**Setting the band gap of WMoS4 (P-6m2) through the biaxial strain in the (0001) plane**

We determine the biaxial strain in the (0001) plane for which the band gap of WMoS4 (P-6m2) comes to 1.823 eV, within 0.030 eV, by a sequence of calculations with PBE0@PBE in GPAW 26.7.0. The crystal structures had previously been relaxed with PBE+D3(BJ). At settings other than -3, -1.5, 0, +1.5 and +3 %, no runs could be done.

The calculation at 0 % serves as a starting point and gives 1.938 eV. The result exceeds the target, and one run alone does not show which way the setting should change. A second run at −1.5 % gives 1.977 eV. A straight line fitted through the two latest points meets the target near +4.4 %. The closest setting available, +3 %, yields 1.519 eV. Between 0 % and +3 % the result passes the target. A run at the intermediate setting +1.5 % gives 1.822 eV. The result therefore agrees with the target of 1.823 eV within the tolerance, and no further run is needed.

The runs described above are listed below in the order in which they were carried out.

| strain (%) | band gap (eV) |
|---|---|
| 0 | 1.938 |
| −1.5 | 1.977 |
| 3 | 1.519 |
| 1.5 | 1.822 |